The biaxial strain in the (0001) plane is varied for WS2 (P6_3/mmc). The aim is a band gap of 0.724 eV, with a tolerance of 0.010 eV. Elk 10.4.9 computes each run with LDA. The structures used here come from a relaxation with PBE+D3(BJ). The search is limited to the settings 0, +1.2, +2.4 and +3.6 %.

At 0 %, the first run yields 0.801 eV. An extreme setting was tried first. The value there is too high. Only one direction is left open. Setting +2.4 % is run next. It yields 0.720 eV. The target of 0.724 eV is met within the tolerance. The search stops here.